Which of 14 films that contain tungsten has a surface energy of 2.7 J/m², within 0.1 J/m²? To answer this, the surface energy was calculated one candidate at a time using PBEsol in VASP 6.6.1.

From earlier calculations, the mean nearest-neighbour distance is available for every candidate, as shown in the following table.

| candidate | crystal structure | film | mean nearest-neighbour distance (Å) |
|---|---|---|---|
| VWCN(11-20) | R3m | 4.5 Å | 1.994 |
| NbWSi4(100) | C2/m | 16.0 Å | 2.583 |
| WMo2(100) | Fmmm | 4.7 Å | 2.575 |
| TiWO4(100) | Pmn2_1 | 7.1 Å | 1.878 |
| WMo3Si8(010) | Immm | 7.8 Å | 2.522 |
| Ta2WSi6(001) | C222 | 13.1 Å | 2.542 |
| WMo5(100) | P2/m | 8.2 Å | 2.564 |
| WMo(100) | Cmmm | 4.7 Å | 2.642 |
| WN(10-10) | wurtzite | 7.5 Å | 1.972 |
| ReW2(001) | Fmmm | 19.9 Å | 2.672 |
| W2MoSi6(110) | I4/mmm | 9.1 Å | 2.523 |
| TiW2(0001) | CdI2 type | 11.0 Å | 2.602 |
| HfWO4(100) | P2_1 | 9.8 Å | 2.002 |
| NbW2Mo(010) | Cmm2 | 4.5 Å | 2.572 |

Previous results for films that contain tungsten reveal a tendency for a larger mean nearest-neighbour distance to accompany a higher surface energy, and the candidates were chosen with this in mind.

The first candidate is WMo(100), whose surface energy comes out as 4.1 J/m².

As this is too high, a crystal with a smaller mean nearest-neighbour distance was needed, so HfWO4(100) (mean nearest-neighbour distance of 2.002 Å) came next and gave 1.3 J/m².

The value is below the target, so the search moves to a candidate with a larger mean nearest-neighbour distance. This is WMo3Si8(010), whose mean nearest-neighbour distance is 2.522 Å, and it gives 2.6 J/m².

This meets the target of 2.7 J/m² within the tolerance, so the search ends with this crystal after three runs.